Which of 12 crystals that contain lead has a Young's modulus of 32.7 GPa, within 7.0 GPa? To answer this, candidates are calculated one after another with SevenNet-l3i5 in SevenNet 0.13.0. The table below lists the formation energy of every candidate, taken from earlier calculations.

| candidate | structure | formation energy (eV/atom) |
|---|---|---|
| SrTa2PbO6 | Fm-3m | −2.4673 |
| CsPbBrCl2 | P4/mmm | −1.5061 |
| HfSi4PbN8 | P1 | −0.6385 |
| BaSn2PbO6 | Pmm2 | −1.7729 |
| GePb2C | R3m | 0.9765 |
| SrRu2PbO6 | Imm2 | −1.3495 |
| SrHf2PbO6 | P4/mmm | −2.9533 |
| Cd4PbSe5 | C2/m | −0.4966 |
| MgSnPb4S6 | P2/m | −0.6377 |
| Al2PbC2 | P-3m1 | 0.3659 |
| PbSe | rock salt | −0.5711 |
| CdPbSeS | P4/mmm | −0.4640 |

For crystals that contain lead, earlier results show that a higher formation energy mostly goes with a lower Young's modulus, and the choice of candidates followed this trend.

The first candidate is Al2PbC2, and its Young's modulus comes out as 107.3 GPa. The result is above the target, so we choose a crystal with a higher formation energy, namely GePb2C (0.9765 eV/atom). It gives 28.5 GPa. The search stopped here, since this crystal gives the required value within the tolerance.